At which pressure does KLaHf2O6 (P4/mmm) reach a mean nearest-neighbour distance of 2.190 Å, within 0.002 Å? We settle this with MACE-MPA-0+D3(BJ) calculations done in MACE. Only the settings 0, 1.5, 3 and 6 GPa are available for runs.

The first run, at 3 GPa, gives 2.196 Å.

Our current value was too high. Physics helps here: pressure usually brings the atoms closer together. That fixes the side of the next setting, 6 GPa, and the run there gave 2.185 Å. We stopped here with no setting inside the tolerance. The results for 3 GPa and 6 GPa, two neighbouring settings, lie on either side of 2.190 Å. The closest is 6 GPa with 2.185 Å, and a straight line between the two points reaches the target near 4.6 GPa.